Finding the biaxial strain in the (0001) plane that gives CaSnBi2O6 (R-3) a chosen density

Which biaxial strain in the (0001) plane gives CaSnBi2O6 (R-3) a density of 7.10 g/cm³? A result within 0.02 g/cm³ counts as a hit. Runs are made with PBE in VASP. The calculations can be done only at -1.5, -0.75, 0, +0.75 and +1.5 %.

The first setting tried is 0 %. It yields 7.15 g/cm³.
The last result was too high. The next step follows from the fact that stretching a crystal usually lowers its density. We therefore try +1.5 %. The run gives 6.98 g/cm³.
Draw a straight line through the last two results. It meets the target near +0.44 %. The closest setting we can use is +0.75 %, which gives 7.07 g/cm³.
The settings 0 % and +0.75 % sit next to each other, and 7.10 g/cm³ lies between their results. The tolerance is not met by either. The nearest result is 7.07 g/cm³, from +0.75 %. A straight line through both results crosses 7.10 g/cm³ at about +0.47 %.

The table below lists all runs described above, in the order in which they were made.

```
strain (%)  density (g/cm³)
0                      7.15
1.5                    6.98
0.75                   7.07
```